The question is which of 10 crystals of space group P-3m1 reaches a density of 3.7 g/cm³, with a tolerance of 0.1 g/cm³. Candidates are calculated individually with PBE in the unnamed code.

Each candidate's mean atomic mass is known beforehand and is given in the table below.

```
candidate  mean atomic mass (u)
Al3Pt                     69.01
Mg3Te2O                   57.35
NaF                       20.99
Ge2Bi2O                  115.84
As3P2                     57.34
Sn3SeS2                   83.20
Ga3As2N                   62.17
LaLu2N3                   88.48
Sc3SbP2                   53.10
Cd2Te3                   121.52
```

Among crystals of space group P-3m1, a higher mean atomic mass has mostly gone with a higher density in earlier results. The choice of candidates follows this trend.

Starting with Ga3As2N, the result is 6.4 g/cm³.

The result is too high, so the next candidate has a lower mean atomic mass: Sc3SbP2, at 53.10 u. It gives 3.7 g/cm³.

This crystal meets the target, which ends the search.